For BaTiO3 (R3m), the biaxial strain in the (11-20) plane is varied until the density is within 0.02 g/cm³ of 5.99 g/cm³. All runs use TPSS in VASP 6.6.1. The data set contains runs at -1.6, -0.8, 0, +0.8 and +1.6 % and at no other settings.

The search starts at 0 %, which gives 6.02 g/cm³. Value so far: too high. Physically, stretching a crystal usually lowers its density. The search therefore moves to +1.6 %, with the result 5.86 g/cm³.

Between 0 % and +1.6 % lies the target. The intermediate setting +0.8 % gives 5.94 g/cm³. Result: no setting within the tolerance. Neighbouring settings 0 % and +0.8 % give values on either side of 5.99 g/cm³. The nearer one is 0 %, at 6.02 g/cm³. Interpolating linearly, 5.99 g/cm³ would be reached at about +0.30 %.